To find the pressure at which GaSbTe2Se (R3m) attains a mean nearest-neighbour distance of 2.82 Å, within 0.01 Å, we performed a series of vdW-DF-C09 calculations with SIESTA. Since runs are possible only at 0, 1, 2 and 4 GPa, the answer is restricted to these values.

Starting at 0 GPa, we obtain 2.86 Å. It is known that pressure usually brings the atoms closer together. As the current result was too high, this pointed to 2 GPa as the next setting, and the run there gave 2.84 Å. From a linear estimate through the previous two runs, the target should lie at about 4.0 GPa. The closest setting that can be used is 4 GPa, and it gives 2.82 Å. The result is thus within the tolerance, and the search concluded after three runs in total.